Among 14 crystals of four elements, I wanted to find one with an effective electron mass of 1.7 mₑ, allowing 0.1 mₑ. Rather than calculating all of them, I computed the effective electron mass with PBEsol in VASP for one candidate after another. Earlier calculations provide the band gap of every candidate, and I collect them here.

```
candidate          band gap (eV)
SrMo2PbO8 (I-4)              2.9
MgAg2C2O6 (R-3)              1.3
K6NbSbSe8 (R3)               1.4
SnPbBi2O6 (R-3)              1.6
Ti4SN4O (Cm)                 1.8
Ba4ZrHf3S12 (P-1)            1.0
K2MgZnF6 (Fm-3m)             5.5
TaMn2AlO6 (Fm-3m)            1.1
GaIn3Te2S4 (Cm)              1.6
Zr2TlSbO6 (Amm2)             2.6
MgCdB4H16 (Cmm2)             4.4
GaIn5As2P4 (P1)              0.4
Lu2TaNbO8 (P2)               3.5
K2TaAsO6 (Fm-3m)             1.9
```

In earlier results for crystals of four elements, the band gap and the effective electron mass have mostly risen together, a larger band gap going with a larger effective electron mass. I follow this trend in picking the next candidate. I began with K6NbSbSe8, for which the effective electron mass comes out as 0.5 mₑ. Since the value falls short of the target, the next candidate should have a larger band gap. I chose SrMo2PbO8 (2.9 eV) and obtained 1.6 mₑ. That matches the target of 1.7 mₑ, and the search among the crystals is complete.